I searched for the biaxial strain in the (001) plane at which the mean nearest-neighbour distance of Al2CoNi (P4/mmm) comes to 2.4666 Å, with a tolerance of 0.0009 Å, running PBEsol in VASP. For this I'm restricted to runs at 0, +1, +2 and +3 %.

First I tried 0 %. That gives 2.4569 Å.

The current value is too low. I went to +2 % because stretching a crystal usually moves its atoms apart, and that run returned 2.4660 Å. That meets the target within the tolerance, after two runs.